Which of 8 crystals that contain hafnium reaches an effective hole mass of 1.26 mₑ, within 0.07 mₑ? PBE calculations in GPAW test one candidate at a time. The geometries used here were relaxed with r2SCAN beforehand. The table lists the minimum direct gap of each candidate, as known from earlier calculations.

```
candidate    structure  minimum direct gap (eV)
HfP2S6            Fdd2                    2.338
Hf2SiGeO8         Cmm2                    2.856
HfSi2C3           P3m1                    0.579
Sr3HfPb2O9        Cmmm                    0.849
ZrHfTiPb3O9       P3m1                    2.844
HfZnO3             R3c                    3.629
Ba3SrHf2O8        Amm2                    3.699
HfTiPb2O6        Fm-3m                    2.530
```

The choice is guided by earlier results for crystals that contain hafnium: a larger minimum direct gap has mostly come with a larger effective hole mass.

The first candidate, Hf2SiGeO8, gives 2.11 mₑ. To come down, the next choice is Sr3HfPb2O9, whose minimum direct gap of 0.849 eV is smaller. It gives 1.30 mₑ. This crystal is the one the search was looking for.